**Progress on adjusting pressure to bring the lattice parameter a of FeSbO2F2 (C2/c) to a target value**

Using PET-OMat-S in UPET, we search for the pressure that brings the lattice parameter a of FeSbO2F2 (C2/c) to 11.8504 Å, accepting any result within 0.0100 Å. We can run the calculation at 0, 2, 4, 6 and 8 GPa, but not at settings between these values.

A first run at 0 GPa yields 11.9798 Å. Our current value was too high. Physics helps here: pressure usually shortens the lattice parameters. That fixes the side of the next setting, 4 GPa, and the run there gave 11.8490 Å. This lies close enough to the target value of 11.8504 Å, so no further runs are needed. Interpolated between the calculated points, the value 11.8504 Å is reached at roughly 3.96 GPa.